## Progress report: shear strain between [001] and [110] and the minimum optical phonon frequency of NiSi2 (fluorite)

The question for NiSi2 (fluorite) is at which shear strain between [001] and [110] its minimum optical phonon frequency reaches 298.3 cm⁻¹, within 1.0 cm⁻¹. I am answering it with PBEsol calculations in Quantum ESPRESSO. My runs are restricted to 0, +1.5, +3 and +4.5 %.

I started at +1.5 %, which gives 304.9 cm⁻¹. That is too high, but from one run I cannot yet say which way the setting should change. A second run at +3 % gives 298.2 cm⁻¹. This is within the tolerance, so I stopped the search after two runs. To reach exactly 298.3 cm⁻¹, the interpolated setting would be about +2.98 %.